Searching among crystals of space group Imm2 that contain antimony for a given shear modulus

The task: find which of 11 crystals of space group Imm2 that contain antimony reaches a shear modulus of 36.4 GPa, within 0.5 GPa, calculating one candidate at a time with PBEsol in the unnamed plane-wave code. The volume per atom of the candidates, taken from earlier calculations, is listed below.

```json
[
  {"candidate": "Al2Ga3Sb4As", "volume per atom (Å³)": 27.512},
  {"candidate": "AlGaBSb3", "volume per atom (Å³)": 24.891},
  {"candidate": "In3SbAsP", "volume per atom (Å³)": 29.235},
  {"candidate": "GaIn4Sb2P3", "volume per atom (Å³)": 27.676},
  {"candidate": "In5Sb3As2", "volume per atom (Å³)": 31.916},
  {"candidate": "Al5Sb3As2", "volume per atom (Å³)": 26.475},
  {"candidate": "BaSrCa2Sb2O", "volume per atom (Å³)": 28.862},
  {"candidate": "In3Sb2P", "volume per atom (Å³)": 31.258},
  {"candidate": "In2AuSb3", "volume per atom (Å³)": 32.483},
  {"candidate": "Sr2Ca2Sb2O", "volume per atom (Å³)": 27.475},
  {"candidate": "NaLi2Lu3Rh3Sb3", "volume per atom (Å³)": 17.541}
]
```

Among crystals of space group Imm2 that contain antimony, a larger volume per atom mostly goes with lower values of shear modulus, according to earlier results. The search uses this.

First comes Al2Ga3Sb4As, which gives 31.8 GPa. Too low. Moving to a smaller volume per atom, the next candidate is Al5Sb3As2 (26.475 Å³), which yields 32.5 GPa. The value is too low, so AlGaBSb3 is tried next for its smaller volume per atom of 24.891 Å³. It gives 36.2 GPa. The search therefore ends here with the crystal sought.